The question here is at which share of Si replaced by Sn the formation energy of ZrSi3O8 (Fmm2) reaches -2.493 eV/atom, within 0.060 eV/atom. It is answered with SevenNet-l3i5 calculations in SevenNet. For this question the available runs cover 0, 33.3, 66.7 and 100 % only.

A first calculation at 100 % returns -1.722 eV/atom. Too high at the extreme setting, so the next run moves inward. At 66.7 % the result is -2.095 eV/atom.

Taking a straight line through the previous two runs, the target falls at about 31 %, and the closest setting that can be used, 33.3 %, produces -2.487 eV/atom. The value is close enough to the target of -2.493 eV/atom, which ends the search after three runs.

The table that follows lists each of these runs in turn, in the order they were made.

| share replaced (%) | formation energy (eV/atom) |
|---|---|
| 100 | -1.722 |
| 66.7 | -2.095 |
| 33.3 | -2.487 |